This search goes through 11 films that contain arsenic looking for an ionisation energy of 5.733 eV, within 0.060 eV. We run r2SCAN in VASP on one candidate at a time.

Here is the band gap of every candidate, as found in earlier calculations.

| candidate | crystal structure | film | band gap (eV) |
|---|---|---|---|
| In5Sb3As2(11-20) | R3m | 9.0 Å | 1.04 |
| In3Sb2As(010) | Imm2 | 6.8 Å | 0.57 |
| SrZnAsF(100) | P4/nmm | 4.1 Å | 1.29 |
| Ga2InAs3(010) | Imm2 | 12.5 Å | 1.04 |
| Ga3AlAs4(11-20) | P3m1 | 6.0 Å | 1.18 |
| BaHfAs2(11-20) | R-3m | 8.0 Å | 0.53 |
| Al2GaAs3(11-20) | P3m1 | 4.0 Å | 2.17 |
| MgSnAs2(110) | I-42d | 6.5 Å | 0.70 |
| ScAsO4(110) | I4_1/amd | 4.8 Å | 3.99 |
| In5AsP3N(010) | Imm2 | 8.2 Å | 0.58 |
| Al2AsP(110) | Pmn2_1 | 10.2 Å | 2.05 |

For films that contain arsenic, past results suggest that a higher ionisation energy usually comes with a larger band gap. We pick candidates with that in mind.

We began with Ga3AlAs4(11-20), whose ionisation energy comes out at 5.617 eV.

To bring the value up to the target, we chose a crystal with a larger band gap, namely SrZnAsF(100) at 1.29 eV. The result is 4.237 eV.

Contrary to the rule of thumb, SrZnAsF(100) took us further from the target. Clearly the band gap doesn't decide everything, and the search goes on. To bring the value up to the target, we chose a crystal with a larger band gap, namely Al2GaAs3(11-20) at 2.17 eV. The result is 5.782 eV.

This is the one we were looking for, found after three runs.